Using GPAW with r2SCAN, we calculate the density of states near the Fermi level of 12 crystals that contain platinum one at a time, until one reaches 0.463 states/eV per atom within 0.010 states/eV per atom. Geometries were relaxed with rev-vdW-DF2 before the runs reported here. Each candidate's mean atomic mass is known beforehand and given below.

| candidate | structure | mean atomic mass (u) |
|---|---|---|
| PtTe | R-3m | 161 |
| PtSnTe4 | P2/m | 137 |
| PtMoTe4 | P-6m2 | 134 |
| TaPtTe2Se2 | P3m1 | 132 |
| Pt2Se3S | Pm | 110 |
| PtSnPbC | P3m1 | 133 |
| VPtSnSe6 | P3m1 | 93 |
| PtTeSe | P-3m1 | 134 |
| TiPtSe4 | P-3m1 | 93 |
| PtTe2 | CdI2 type | 150 |
| PtTeSe | P3m1 | 134 |
| VPt2Se3S3 | P3m1 | 86 |

Among crystals that contain platinum, a higher mean atomic mass has mostly gone with a higher density of states near the Fermi level in earlier results, and the search uses this as a guide.

The first candidate is VPt2Se3S3, with a density of states near the Fermi level of 0.268 states/eV per atom. With the result too low, we turn to TaPtTe2Se2, which has a higher mean atomic mass (132 u). Result: 0.444 states/eV per atom. The linear estimate from the last two results is a mean atomic mass of about 137 u. PtSnTe4, with 137 u, is nearest among those left and gives 0.357 states/eV per atom. The result of PtSnTe4 moved away from the target, against the rule of thumb, so mean atomic mass is not all that counts. The search continues. With the result too low, we turn to PtTe, which has a higher mean atomic mass (161 u). Result: 0.461 states/eV per atom. The search is therefore over: this crystal meets 0.463 states/eV per atom.